**Target work function: candidates from films with (010) faces that contain nitrogen**

Which of these 14 films with (010) faces that contain nitrogen comes to a work function of 2.039 eV within 0.090 eV? Candidates are taken one at a time, with r2SCAN calculations in VASP.

From earlier work, the mean nearest-neighbour distance of each candidate is as follows.

```
candidate	crystal structure	film	mean nearest-neighbour distance (Å)
Ta3CN2(010)	Amm2	9.0 Å	2.037
Ti2NbCN2(010)	Imm2	4.3 Å	2.075
ZrHfN2(010)	Pmmn	9.0 Å	2.210
ZrNb2CN2(010)	Immm	4.5 Å	2.158
Zr3HfNbN5(010)	Imm2	6.8 Å	2.191
ZrHf4N5(010)	Immm	9.0 Å	2.180
Ti3CN2(010)	Cmmm	12.7 Å	2.081
HfTi2CN2(010)	Immm	4.4 Å	2.114
Ti2Mo2CN(010)	Imm2	8.4 Å	2.035
HfTi3N2(010)	Amm2	10.4 Å	2.077
YAl2GaN4(010)	C2/m	4.6 Å	2.004
Nb3CN2(010)	Amm2	13.7 Å	2.062
Zr2NbCN2(010)	Imm2	9.1 Å	2.175
ZrMo2N3(010)	Cmc2_1	15.0 Å	2.154
```

For films with (010) faces that contain nitrogen, earlier data show a smaller work function mostly accompanying a larger mean nearest-neighbour distance. That trend informs which candidate comes next.

Starting with YAl2GaN4(010): 4.277 eV.

Too high. Moving to a larger mean nearest-neighbour distance, we try Zr2NbCN2(010) (2.175 Å), which gives 2.593 eV.

That is too high, so a crystal with a larger mean nearest-neighbour distance is next: ZrHfN2(010), whose mean nearest-neighbour distance is 2.210 Å. It gives 2.030 eV.

This is within tolerance, so the answer is ZrHfN2(010), with 2.030 eV against a target of 2.039 eV. In all, three runs were needed.